Calculations with r2SCAN, performed in the unnamed plane-wave code, are used to find the share of Co replaced by Rh that brings the Debye temperature of Al2CoRu (P4/mmm) to 599.61 K within 3.00 K. Runs can be carried out at 0, 33.3, 66.7 and 100 % and at no other settings.

A first run at 100 % gives 550.30 K. A value that was too low was obtained at the extreme setting used first, so that only one side of the range was left to be searched. The calculation with 66.7 % gave 562.96 K.

The previous step went in the right direction but not far enough. The next calculation is therefore performed further on, at 33.3 %, and gives 579.46 K. The change moved the result towards the target without reaching it, so the setting is advanced further to 0 %. This gives 600.39 K. Since the deviation from 599.61 K is within the tolerance, this setting was accepted and the search was terminated after four runs.

The runs are summarized below in chronological order.

\begin{tabular}{lr}
\hline
share replaced (\%) & elastic Debye temperature (K) \\
\hline
100 & 550.30 \\
66.7 & 562.96 \\
33.3 & 579.46 \\
0 & 600.39 \\
\hline
\end{tabular}